Picking out one of the crystals with the wurtzite structure by its band gap

We are looking for a crystal among 10 crystals with the wurtzite structure whose band gap is 2.325 eV to within 0.100 eV. The band gap is calculated for one candidate after another, using PBE+D3(BJ) in VASP 6.6.1. We begin with what earlier calculations tell us: the volume per atom of every candidate, shown in the table below.

```
candidate  volume per atom (Å³)
HgSe                      29.61
GaSb                      28.83
AlSb                      29.16
InN                       15.75
SiC                       10.28
CuSe                      19.86
CuCl                      19.01
GeC                       11.94
BN                         5.88
BP                        11.43
```

A useful guide here comes from earlier results for crystals with the wurtzite structure. In these, a larger volume per atom is mostly found together with a smaller band gap, and we chose candidates accordingly.

We start with AlSb. Its band gap is 1.019 eV.

That is too low. The next candidate should have a smaller volume per atom, so we choose CuSe, with 19.86 Å³, and obtain 0.000 eV.

With CuSe, the value went the wrong way, contrary to what the rule of thumb suggests. Evidently the volume per atom alone does not decide the outcome. We carry on. We need to bring the value up, so the next crystal should have a smaller volume per atom. We pick BN (5.88 Å³) and get 5.179 eV.

A straight line through the last two results puts the target at a volume per atom of about 13.58 Å³. Of the candidates left, GeC comes nearest, with 11.94 Å³, and it gives 2.384 eV.

So this is the crystal that was sought, and the search ends at this point.